Candidates are 12 films with (001) faces. Want electron affinity at 2.41 eV, within 0.20 eV. PBE in GPAW, one at a time.

Earlier calculations give the mean nearest-neighbour distance of each candidate. They are listed below.

<table>
<tr><th>candidate</th><th>crystal structure</th><th>film</th><th>mean nearest-neighbour distance (Å)</th></tr>
<tr><td>HfO2(001)</td><td>I4_1/amd</td><td>10.6 Å</td><td>2.0785</td></tr>
<tr><td>PtSiS(001)</td><td>P2_13</td><td>11.7 Å</td><td>2.2675</td></tr>
<tr><td>Ge5Se2O8(001)</td><td>–</td><td>9 Å, Se at the surface</td><td>1.8355</td></tr>
<tr><td>Mg2TeS(001)</td><td>–</td><td>12 Å, S at the surface</td><td>2.6229</td></tr>
<tr><td>ZnBi(001)</td><td>Pbca</td><td>4.2 Å</td><td>2.6497</td></tr>
<tr><td>Cs2KI3(001)</td><td>–</td><td>11 Å, Cs at the surface</td><td>3.5976</td></tr>
<tr><td>KF(001)</td><td>rock salt</td><td>16.3 Å</td><td>2.6913</td></tr>
<tr><td>PbS(001)</td><td>rock salt</td><td>9.0 Å</td><td>2.8961</td></tr>
<tr><td>AlGaS3(001)</td><td>C2/m</td><td>13.8 Å</td><td>2.2981</td></tr>
<tr><td>SiO2(001)</td><td>rutile</td><td>6.7 Å</td><td>1.7261</td></tr>
<tr><td>InAs(001)</td><td>Pa-3</td><td>11.3 Å</td><td>2.6285</td></tr>
<tr><td>CaSe(001)</td><td>rock salt</td><td>11.9 Å</td><td>2.9457</td></tr>
</table>

We pick using a trend seen before in films with (001) faces. Those with a larger mean nearest-neighbour distance mostly have a smaller electron affinity. The trend is not assumed beyond films with (001) faces.

First candidate: PtSiS(001). Electron affinity: 4.92 eV. The value is too high. With a larger mean nearest-neighbour distance of 2.9457 Å, CaSe(001) is next and gives 2.57 eV. So this crystal meets the target of 2.41 eV. Search finished after two runs.